Calculations with PBE+D3 in SIESTA are run on 11 crystals of four elements, one after the other, until one has an effective hole mass of 1.1 mₑ within 0.1 mₑ. The following table gives the band gap of every candidate. The values come from earlier calculations.

```
candidate   structure  band gap (eV)
MgZnSn2O6          R3           1.66
MgZn2PbTe4      P-4m2           0.98
Mg6TeSeS4          R3           2.70
SiGe3As4O2         P1           0.45
Al2BAsP2        I-4m2           0.73
ZnCdSiO4         Imma           1.50
MgZn2CdO4      I4/mmm           0.37
MgZnCdO3           Cm           0.88
CsLiZnF4       P4/mmm           4.14
CaCdC2O6          R-3           3.53
MgZnCd2S4      P222_1           1.96
```

The choice is guided by earlier results for crystals of four elements. In these, the effective hole mass is mostly larger where the band gap is larger.

We start with CaCdC2O6, which gives 2.0 mₑ.

To bring the value down, a crystal with a smaller band gap is chosen. This is MgZnSn2O6 (1.66 eV), which gives 2.2 mₑ.

Contrary to the rule of thumb, the result for MgZnSn2O6 moved away from the target. The band gap is not the only factor here. We go on. To bring the value down, a crystal with a smaller band gap is chosen. This is MgZn2CdO4 (0.37 eV), which gives 0.7 mₑ.

A linear estimate from the last two results gives a band gap of about 0.71 eV. The closest remaining candidate is Al2BAsP2 (0.73 eV), which gives 0.3 mₑ.

For Al2BAsP2, the value moved the wrong way. The band gap is therefore not the only factor. The search goes on. To bring the value up, a crystal with a larger band gap is chosen. This is ZnCdSiO4 (1.50 eV), which gives 1.1 mₑ.

This crystal is the one that was looked for.